Which pressure gives GdYN2 (P-6m2) a volume per atom of 16.82 Å³, within 0.10 Å³? This is determined with PET-OMat-S in UPET. The settings open to calculation are 0, 5, 10 and 15 GPa, and no others.

Starting at 0 GPa gives 17.71 Å³. The value so far is too high. Since pressure lowers the volume per atom, the next run uses 10 GPa, which gives 16.49 Å³. A straight line through the last two runs reaches the target at about 7.3 GPa. The nearest available setting, 5 GPa, gives 17.05 Å³. Between the neighbouring settings 5 GPa and 10 GPa the result passes 16.82 Å³ without either coming within the tolerance. The nearest result is 17.05 Å³, for 5 GPa. A straight line between the two gives the target at about 7.1 GPa.